# A search over films with (110) faces for a given ionisation energy

The task is to pick out, from 10 films with (110) faces, a crystal whose ionisation energy is 7.670 eV within 0.100 eV. Each candidate is calculated in turn with HSE06@PBE, using GPAW. I should mention that the geometries were relaxed with PBEsol before these calculations were done.

Here is the band gap of each candidate, as known from earlier calculations:

```
candidate     crystal structure                    film  band gap (eV)
Ba2AgSb(110)            Heusler                  11.6 Å           0.45
InP(110)                      –  10 Å, P at the surface           1.68
Si2N2O(110)                   –   9 Å, N at the surface           5.16
BeO(110)               P4_2/mnm                  14.7 Å           7.16
ZrSiO4(110)                   –   9 Å, O at the surface           6.40
LiF(110)              rock salt                   9.9 Å           8.07
Sn2IF3(110)                Cmcm                   4.1 Å           3.56
ZnSnP2(110)               I-42d                   8.0 Å           1.32
BAs(110)            zinc blende                  10.1 Å           1.15
ZnBeO2(110)               I-42d                   6.0 Å           4.52
```

In earlier results for films with (110) faces, the ones with a larger band gap were mostly also the ones with a higher ionisation energy, and that guided the order of the search. Starting with Ba2AgSb(110), the result was 2.884 eV. Too low, so the search moved to a larger band gap. The next candidate, BeO(110) with 7.16 eV, gave 8.540 eV. The linear estimate from the last two results is a band gap of about 6.13 eV. The remaining candidate nearest to that is ZrSiO4(110), at 6.40 eV, and it gave 9.107 eV. The result for ZrSiO4(110) did not follow the rule of thumb and moved away from the target. The band gap is clearly not the only thing that matters, so I kept going. Since the result is above the target, I moved to a smaller band gap and took ZnBeO2(110) (4.52 eV), which gave 7.729 eV. Since that is close enough to 7.670 eV, this crystal is the one the search was meant to find, and the search ends after four runs.